**Selecting by minimum direct gap among crystals of three elements**

Among 9 crystals of three elements, I wanted to find one with a minimum direct gap of 2.163 eV, allowing 0.100 eV. Rather than calculating all of them, I computed the minimum direct gap with PW91 in SIESTA for one candidate after another. The atomic positions and cell shapes are those obtained by an earlier relaxation with LDA.

The candidates and their known mean atomic masses are as follows.

```
candidate,mean atomic mass (u)
KAuCl4 (I4/mcm),63.0
AlB5N6 (Cm),13.8
Ga3AsP2 (I-4m2),57.7
AgGaS2 (I-42d),60.4
Ga7InAs8 (P3m1),75.1
AlGaO3 (R3c),28.9
SnSiO4 (Cmmm),35.1
Mg3Zn5O8 (Pm),33.0
SrHfN2 (R-3m),73.5
```

My choice is guided by earlier results for crystals of three elements, in which those with a higher mean atomic mass mostly show a smaller minimum direct gap.

The first candidate is Ga3AsP2, with a minimum direct gap of 1.514 eV. Too low. The next choice is therefore SnSiO4, with a lower mean atomic mass of 35.1 u. Its result is 2.198 eV. With this, I have found the crystal sought. The search took two runs.